**Selecting from crystals that contain oxygen by volume per atom**

Among 14 crystals that contain oxygen, one with a volume per atom within 0.30 Å³ of 13.38 Å³ is sought. Calculations with MS1 in VASP are run for one candidate at a time. The following table lists the known mean atomic mass of each candidate.

```
candidate  structure  mean atomic mass (u)
BaTiO3          Amm2                  46.6
Ba3In2O6      I4/mmm                  67.1
Si2N2O        Cmc2_1                  20.0
ReO3       ReO3 type                  58.6
SiGe3N4O2         P1                  33.4
Ge2N2O        Cmc2_1                  37.9
SiO2            Pa-3                  20.0
GeO2            Pa-3                  34.9
SrBi2O6        P-31m                  66.8
HgO        rock salt                 108.3
BaZnO2          Cmcm                  58.7
La2O3          P-3m1                  65.2
Si3GeN4O2         P1                  24.5
Mg2VO3          C2/m                  24.6
```

The choice of candidates follows a pattern seen in earlier results for crystals that contain oxygen: a higher mean atomic mass mostly comes with a larger volume per atom. The first candidate is Ba3In2O6, and its volume per atom comes out as 17.62 Å³. That is too high, so a crystal with a lower mean atomic mass comes next: SiGe3N4O2, with 33.4 u. It gives 13.31 Å³. With this result, the search has found its crystal.